Among 10 crystals that contain sodium, a crystal is sought whose effective hole mass lies within 0.07 mₑ of 0.41 mₑ. The effective hole mass is obtained candidate by candidate from LDA calculations in VASP. Structural relaxation had been carried out in advance with r2SCAN, and the resulting geometries were used as given.

The band gap of each candidate is known from earlier calculations and is listed below.

```
candidate         band gap (eV)
KNaBr2 (P-3m1)            3.808
NaLiY2Se4 (Cm)            1.252
NaLiY2Te4 (Cm)            0.742
KNaTeO3 (P3)              3.429
NaMnBi (P4/nmm)           0.317
K3NaTe2O6 (P-3)           3.483
K2Na2H4SeS3 (Cm)          2.564
Na2TeO3 (P-3)             3.213
KNa3Te2O6 (P-3)           3.474
NaLiY2S4 (Cm)             1.582
```

Earlier results for crystals that contain sodium show that those with a larger band gap mostly have a larger effective hole mass, and this guides the choice of candidates. The search started from NaLiY2Te4, for which the calculated effective hole mass is 0.29 mₑ. Because the result is too low, a candidate with a larger band gap followed, namely NaLiY2Se4 with 1.252 eV. The calculated value is 0.38 mₑ. This crystal is therefore the one sought, and the search is concluded after two runs.